Which of 17 crystals of three elements has a maximum zone-centre phonon frequency without LO shift of 486 cm⁻¹, within 30 cm⁻¹? The candidates were calculated one at a time with PBE in GPAW 26.7.0 to answer this. The table below lists the mean nearest-neighbour distance of each candidate, as known from earlier calculations.

```
candidate         structure  mean nearest-neighbour distance (Å)
GaSbAs2               P-4m2                               2.6045
NaInTe2              I4/mcm                               3.0268
ZnCdO2                  R3m                               2.0434
InCuTe2                P3m1                               2.6696
SiGe2C3                  Cm                               1.7855
TaSiC2                P-4m2                               1.9799
Si2CO6                   C2                               1.4987
PbClF                P4/nmm                               2.7484
MnCdTe2               P-3m1                               2.9481
Sc2GeS4               I-4m2                               2.5569
AlInO3                  R3c                               1.9540
GaB2As3                Imm2                               2.1538
Li4Br3Cl              Pm-3m                               2.7149
YRuBi          half-Heusler                               2.8830
BaSnO3     cubic perovskite                               2.2608
In2TeC                  R3m                               2.3882
Y2ZnRh               P4/mmm                               3.0127
```

Since earlier results for crystals of three elements mostly pair a larger mean nearest-neighbour distance with a lower maximum zone-centre phonon frequency without LO shift, candidates were chosen with this in mind.

The first calculation, for GaB2As3, gives a maximum zone-centre phonon frequency without LO shift of 627 cm⁻¹. The value is too high, which points to a crystal with a larger mean nearest-neighbour distance, and In2TeC, whose mean nearest-neighbour distance is 2.3882 Å, yields 481 cm⁻¹. This is the crystal the search was looking for, so no further candidates were examined.